# Screening crystals that contain titanium by volume per atom

Which of 15 crystals that contain titanium has a volume per atom of 26.701 Å³, within 0.600 Å³? The volume per atom is calculated with vdW-DF-cx in SIESTA for one candidate at a time.

The following table gives the known mean atomic mass of each candidate.

```
candidate	structure	mean atomic mass (u)
Zr2HfTiO8	C222	44.73
Sr2HfTiO6	Fm-3m	49.76
Ti4Te3Se3S2	P3m1	72.94
Sr2TiO4	I4/mmm	41.01
TiO2	fluorite	26.62
LiTiAlPd	F-43m	47.05
Hf2TiTe6	P-3m1	130.05
ZrTi2N3	P-3m1	38.16
BaSrHfTiO6	F-43m	54.73
TiCu	P4/nmm	55.71
TiIrBr6	C2/c	89.94
TiSi2	fluorite	34.68
Ba2TiNbO6	P4/mmm	51.14
TiSi2	Cmcm	34.68
ZrTiC2	P-3m1	40.78
```

Earlier results for crystals that contain titanium show that those with a higher mean atomic mass mostly have a larger volume per atom, which guides the choice among these candidates.

The search starts with Sr2TiO4, which gives 13.557 Å³. The value falls short, so the choice falls on a higher mean atomic mass: TiIrBr6 (89.94 u) yields 26.285 Å³. Since this is within the tolerance of the target value, this crystal is the one that was looked for, found after two runs.